Calculations with LDA in CP2K 2026.2 are used to identify which of 11 crystals of space group I-4 that contain nitrogen reaches a formation energy of -0.2054 eV/atom, within 0.0500 eV/atom. The candidates are treated one at a time. The following table gives the volume per atom for every candidate, taken from earlier calculations.

```json
[
  {"candidate": "MgSi2GeN4", "volume per atom (Å³)": 11.173},
  {"candidate": "Si5GeN8", "volume per atom (Å³)": 9.647},
  {"candidate": "Zn2GaPN4", "volume per atom (Å³)": 10.356},
  {"candidate": "ScAl2InN4", "volume per atom (Å³)": 12.146},
  {"candidate": "MgGeSn2N4", "volume per atom (Å³)": 13.990},
  {"candidate": "GaNO4", "volume per atom (Å³)": 10.581},
  {"candidate": "ZnSi2GeN4", "volume per atom (Å³)": 10.930},
  {"candidate": "AlNO4", "volume per atom (Å³)": 10.359},
  {"candidate": "BNO4", "volume per atom (Å³)": 7.779},
  {"candidate": "MgGePb2N4", "volume per atom (Å³)": 14.645},
  {"candidate": "Si2GeSnN4", "volume per atom (Å³)": 12.314}
]
```

The choice of candidates is guided by a trend seen in earlier results for crystals of space group I-4 that contain nitrogen, in which a larger volume per atom is mostly accompanied by a higher formation energy.

For MgSi2GeN4, the first crystal examined, the result is -0.9447 eV/atom. Too low, then. Moving to a larger volume per atom leads to MgGePb2N4 (14.645 Å³), for which the calculation returns -0.0729 eV/atom. The target should lie near a volume per atom of 14.117 Å³, by a straight line through the last two results. MgGeSn2N4 has 13.990 Å³, the nearest value left. The calculation gives -0.2315 eV/atom. That matches the target of -0.2054 eV/atom, so this crystal is the one being looked for.